# Finding the strain along [001] under uniaxial stress at which MnCoNi6 (Pmm2) reaches a target mean nearest-neighbour distance

The mean nearest-neighbour distance of MnCoNi6 (Pmm2) should come to 2.4589 Å, within 0.0007 Å. Calculations in SevenNet 0.13.0 with SevenNet-l3i5 show at which strain along [001] under uniaxial stress this happens. Runs are possible only at -0.75, 0, +0.75 and +1.5 %.

A run at 0 % opens the search with 2.4638 Å. The value lies above the target, and a single point gives no direction. We therefore try -0.75 % and get 2.4676 Å.

A straight line through the last two results puts the target at roughly +0.97 %. At +0.75 %, the nearest setting available, the value is 2.4585 Å. This lies within the tolerance, so the search ends after three runs.